Search over biaxial strain in the (001) plane for ZnIn2Te4 (I-4). Target mean nearest-neighbour distance: 2.714 Å ± 0.001 Å. Method PET-MAD-S 1.6, program UPET. Runs are possible only at -1.6, -0.8, 0, +0.8 and +1.6 %.

Starting at 0 %: 2.709 Å.
As stretching a crystal usually moves its atoms apart, a value that is too low calls for a step toward +1.6 %. That run gives 2.719 Å.
A straight line through the last two runs reaches the target near +0.80 %. Nearest available setting +0.8 % gives 2.714 Å.
The target is met within tolerance after three runs. No further runs.